Task: which of 15 crystals that contain magnesium has a volume per atom of 20.409 Å³, within 0.600 Å³? We calculate the volume per atom with PBE in VASP 6.6.1, one candidate at a time.

Each candidate has a known mean atomic mass. You find it in the following table.

| candidate | structure | mean atomic mass (u) |
|---|---|---|
| MgZnCd2Se4 | Pc | 78.80 |
| MgCd2O3 | Cm | 49.52 |
| MgGeN2 | Ima2 | 31.24 |
| MgSn2Se2S | P-3m1 | 75.29 |
| MgHgPbSe3 | P-6 | 111.50 |
| Mg2SbBr | R-3m | 62.57 |
| LaMg | CsCl type | 81.61 |
| MgF2 | fluorite | 20.77 |
| Mg3Cu3As4 | P-43m | 56.32 |
| MgZn | P6_3/mmc | 44.84 |
| Mg5Zn3S8 | R3m | 35.88 |
| MgHfZn4 | Pmma | 77.39 |
| Mg2CrIr5B2 | P4/mbm | 108.33 |
| MgMnF4 | Cmmm | 25.87 |
| MgV6As3P | P-6m2 | 53.25 |

Which candidate comes next? For crystals that contain magnesium, earlier results help. A higher mean atomic mass there mostly means a larger volume per atom. The first candidate is MgMnF4. The calculation gives 12.448 Å³. The result is too low. Next comes a crystal with a higher mean atomic mass. We take Mg3Cu3As4 (56.32 u) and get 20.401 Å³. This matches the target of 20.409 Å³. The search ends here.